**Workflow record: in-plane stress of PbZrO3 (Amm2) controlled by biaxial strain in the (010) plane**

The question was which biaxial strain in the (010) plane gave PbZrO3 (Amm2) an in-plane stress of 1.69 GPa, within 0.40 GPa. It was answered with calculations using LDA in CP2K. Only the settings -1.6, -0.8, +0.8 and +1.6 % were available for the runs.

At -0.8 %, the first run gave -1.88 GPa. The run left the value too low. As more stretching needs more tensile stress, the setting was moved to +0.8 %, and the result was 1.79 GPa. This was within the tolerance of the target, and the search ended after two runs.